At which biaxial strain in the (110) plane does the density of Na2Ti2Sb2O (I4/mmm) reach 4.396 g/cm³, within 0.010 g/cm³? I answer this question with PBE calculations in VASP. For this question, I am limited to 0, +1.2, +2.4 and +3.6 %.

A run at 0 % comes first, and it yields 4.594 g/cm³. My result is too high at this point. Since stretching a crystal usually lowers its density, the next setting should be +1.2 %. It gives 4.528 g/cm³. The linear estimate from the last two runs puts the target at about +3.6 %. The nearest setting I can use is +3.6 %, and there I get 4.396 g/cm³. This result lies within the tolerance of the target value, so no further run is needed.